Using PBE in VASP 6.6.1, we look for the biaxial strain in the (0001) plane that brings the maximum zone-centre phonon frequency without LO shift of NiS (NiAs type) to 274 cm⁻¹, within 1 cm⁻¹. What we have to work with is a fixed set of settings, namely 0, +1.2, +2.4 and +3.6 %.

The first run is at +1.2 %, and it comes out at 269 cm⁻¹. The value falls short, and with only one point we don't know which way to go. A second run at 0 % gives 273 cm⁻¹. That result is within the tolerance, and the search ends.